This entry searches 13 films that contain zinc for an electron affinity of 3.76 eV within 0.06 eV. Each candidate is calculated in turn with PBE+D3 in SIESTA 5.4.2. The table lists the band gap of every candidate, taken from earlier calculations.

```
candidate          crystal structure                     film  band gap (eV)
MgZn3CdSe5(11-20)                R3m                    6.1 Å          2.224
ZnSnO3(100)                     C2/m                   12.6 Å          0.483
MgZnSe2(11-20)                   R3m                    8.3 Å          2.452
NaZnP(100)                    P4/nmm                    6.0 Å          0.471
ZnO(10-10)                  wurtzite                    5.6 Å          1.534
ZnHg2Te3(010)                   Imm2                   20.6 Å          0.625
MgZnTe2(11-20)                  P3m1                    4.4 Å          3.059
Mg2Zn3Te5(010)                   R3m                    8.7 Å          2.300
ZnTe(11-20)                 wurtzite                    8.7 Å          2.309
ZnSe(110)                zinc blende                   15.9 Å          1.748
ZnCdTeSe(11-20)                  R3m                    6.4 Å          1.641
Zn3Te2Se(10-10)                    –  11 Å, Se at the surface          1.792
Zn3Te2S(10-10)                     –   11 Å, S at the surface          1.629
```

Among films that contain zinc, a larger band gap has mostly gone with a smaller electron affinity in earlier results. The choice of the next candidate relies on this, within films that contain zinc only.

ZnHg2Te3(010) comes first and gives 4.30 eV. This is too high, so a crystal with a larger band gap is next: ZnO(10-10), with 1.534 eV. It gives 4.50 eV. With ZnO(10-10), the result moved the wrong way despite its band gap. Other factors play a part, and the search goes on. The next candidate, Mg2Zn3Te5(010), has a larger band gap of 2.300 eV and gives 3.25 eV. Linear estimate: a band gap of about 1.987 eV. The nearest remaining candidate, Zn3Te2Se(10-10) (1.792 eV), gives 3.60 eV. By linear estimate from the last two results, the target lies near a band gap of 1.560 eV. The closest remaining candidate, Zn3Te2S(10-10) at 1.629 eV, gives 3.72 eV. With this result the crystal meets the target of 3.76 eV, after five runs in all.